The band gap of 10 crystals that contain gallium is calculated one candidate at a time, with PBEsol in VASP 6.6.1, until one reaches 1.261 eV within 0.090 eV. Earlier calculations give the mean nearest-neighbour distance for each candidate, as follows.

```
candidate	structure	mean nearest-neighbour distance (Å)
Al2GaN3	P6_3mc	1.905
Ga3In2As4N	R3m	2.341
CaGa2	P6_3/mmc	2.742
Al3Ga2Sb4As	R3m	2.595
ErScGaAu	F-43m	2.982
Sc3GaIn2N6	R3	2.042
ScGaIn2N4	Pm	2.034
ScGa2N3	Cm	1.966
Mn6GaInC2	R-3m	2.055
Ta2Ga3	P4/m	2.632
```

Earlier results for crystals that contain gallium show that a larger mean nearest-neighbour distance mostly goes with a smaller band gap. This guides the choice of candidates. ScGa2N3 is calculated first and gives 2.170 eV. Too high. Next is a crystal with a larger mean nearest-neighbour distance: Ga3In2As4N, at 2.341 Å. It gives 0.000 eV. Drawing a straight line through the two most recent results points to a mean nearest-neighbour distance of roughly 2.123 Å. Among the candidates left, Mn6GaInC2 lies closest, at 2.055 Å, and its calculation returned 0.000 eV. The result lies below the target, so ScGaIn2N4 is tried next, as its mean nearest-neighbour distance is smaller (2.034 Å). It gives 0.967 eV. After four runs, no crystal was found. The results so far and the guiding rule place the mean nearest-neighbour distance of the wanted crystal between 1.966 Å and 2.034 Å. None of the remaining candidates lies in this interval. The nearest value was that of ScGaIn2N4, 0.967 eV.